At which biaxial strain in the (100) plane does the density of LiMg6MnO8 (P4/mmm) reach 3.542 g/cm³, within 0.009 g/cm³? Calculations with PET-OMat-S in UPET answer this. Runs are available only at -2, -1, 0, +1 and +2 %.

A first calculation at -1 % yields 3.676 g/cm³. With the value too high and given that stretching a crystal usually lowers its density, the search continues at +1 %: 3.587 g/cm³. From a straight line through the last two runs, the estimate is +2.0 %. The run at +2 %, nearest to it, gives 3.542 g/cm³. This lies close enough to the target of 3.542 g/cm³, and the search is complete after three runs.